**How the biaxial strain in the (0001) plane sets the phonon-limited electron mobility at 300 K normal to the strained plane of AlN (wurtzite)**

Using Quantum ESPRESSO with PBEsol, we search for the biaxial strain in the (0001) plane at which the phonon-limited electron mobility at 300 K normal to the strained plane of AlN (wurtzite) comes to 602.1 cm²/(V s) within 4.0 cm²/(V s). Mobilities combine HSE06 bands (VASP) with GGA electron–phonon couplings (Quantum ESPRESSO). The choice is restricted to the settings -1, -0.5, 0, +0.5 and +1 %, since runs are possible at these values only.

A first calculation at 0 % yields 551.1 cm²/(V s).

This is too low, and a single run does not show which way to go, so a second run follows at +1 %. It gives 488.0 cm²/(V s).

A linear estimate through the two most recent results points to about -0.81 %. At -1 %, the nearest setting available, we get 614.4 cm²/(V s).

The target is now enclosed by the results at -1 % and 0 %. Trying -0.5 %, which lies between them, gives 593.2 cm²/(V s).

Between -1 % and -0.5 %, which sit next to each other among the available settings, the result crosses the target of 602.1 cm²/(V s). Neither one falls within the tolerance, though, so the search stops without a match. -0.5 % comes closest with 593.2 cm²/(V s), and a straight line between the two would hit the target near -0.71 %.